Among 11 films that contain palladium, we look for one whose net spin moment per atom is 1.69 μB, give or take 0.05 μB, using PBEsol in VASP 6.6.1 to calculate one candidate after another. From earlier calculations, the density of states near the Fermi level of each candidate is already known:

```
candidate            crystal structure                     film  DOS within 0.2 eV of the Fermi level (states/eV per atom)
Ni4Pd(100)                        C2/m                    3.6 Å                                                      2.044
FePdRh2(110)                         –   8 Å, Fe at the surface                                                      1.371
NiPd3(001)                        C2/c                    6.6 Å                                                      1.779
Co3PdRu3Si3Ge2(100)                  –  14 Å, Pd at the surface                                                      0.789
Co3AgPd(001)                         –   8 Å, Ag at the surface                                                      1.118
Co3Pd2Pt(11-20)                      –   8 Å, Pt at the surface                                                      1.304
FePd(10-10)                       R-3m                    4.6 Å                                                      0.778
CrPdSb2(10-10)                       –   7 Å, Sb at the surface                                                      0.548
Ni3AuPd(100)                         –   7 Å, Au at the surface                                                      1.669
GdPd3(111)                  Cu3Au type                    7.1 Å                                                      0.443
FeCoPd(110)                       I4mm                    5.8 Å                                                      1.094
```

A pattern from earlier results for films that contain palladium helps here: those whose density of states near the Fermi level is higher mostly have a net spin moment per atom that is smaller. First up is Ni4Pd(100), which gives 0.67 μB. The result lies below the target. We move to a crystal with a lower density of states near the Fermi level, FeCoPd(110) (1.094 states/eV per atom), and get 1.68 μB. The value lies within the tolerance, which makes this crystal the answer to the search.